We search for the thickness of a film with (010) faces that brings the mean nearest-neighbour distance of MgSiN2 (Pna2_1) to 1.8149 Å ± 0.0020 Å. All runs use PBE in Quantum ESPRESSO 7.5. Calculations can be done at 6.5, 9.7, 13 and 16.2 Å only.

The first run, at 6.5 Å, gives 1.7810 Å. The search started at an end of the range. That result is too low. The remaining settings all lie on one side. We run 9.7 Å next and obtain 1.8003 Å. The step helped but was not enough. A run further on, at 16.2 Å, gives 1.8148 Å. This is within the tolerance, so the search ends.